This search looks for the biaxial strain in the (0001) plane that brings the effective hole mass of MoSeS (R3m) to 0.72 mₑ, with a tolerance of 0.01 mₑ, using PBE calculations run in GPAW. These calculations start from structures that had previously been relaxed with PBE+D3(BJ). We were able to run the calculations at -2, -1, 0, +1 and +2 %, and at no other settings.

Starting at 0 %, we obtain 0.78 mₑ.

The first value is too high. A run at +1 % is needed to establish the direction, and it gives 0.72 mₑ.

The search is therefore complete after two runs.